This search uses r2SCAN in the unnamed plane-wave code to find the share of Ga replaced by Al at which GaCo (CsCl type) reaches a mean nearest-neighbour distance of 2.4491 Å within 0.0009 Å. The calculations can only be run at the following settings: 0, 25, 50, 75 and 100 %.

We begin at 0 % and obtain 2.4632 Å.

With the starting setting at one extreme and its result too high, the remaining options all lay in one direction. Following that direction, 25 % was run next and gave 2.4582 Å.

A linear estimate from the last two runs puts the target at roughly 71 %. The nearest setting available is 75 %, and the run there yields 2.4492 Å.

The value is within the tolerance, which completes the search after three runs.